**Target lattice parameter a of SiC (zinc blende): scan over share of Si replaced by Sn**

The task was to find the share of Si replaced by Sn at which the lattice parameter a of SiC (zinc blende) reached 4.47 Å, within 0.03 Å. This was answered with calculations using LDA in GPAW. Runs were limited to 0, 25, 50, 75 and 100 %, and the answer was sought among these settings only.

Starting at 50 %, the calculation returned 4.65 Å. This came out too high, but one run alone did not show the direction, so a second run followed at 0 %, giving 4.34 Å. Drawing a straight line through the last two results gave about 21 % for the target. The run at 25 %, the nearest possible setting, gave 4.49 Å. This met the requirement, and no further runs were made.